Calculations with PET-MAD-S 1.6 in UPET are used to find the strain along [010] under uniaxial stress at which CuPtAsS2 (Cmc2_1) has a uniaxial stress of −0.995 GPa, to within 0.200 GPa. At settings other than -2.4, -1.2, +1.2 and +2.4 %, no runs could be done.

A first run at +1.2 % results in 1.367 GPa. Up to this point the value was too high. It is known that more stretching needs more tensile stress, so the search moved to −1.2 % and obtained −1.123 GPa. The difference from the target is within the tolerance, and the search was complete after two runs.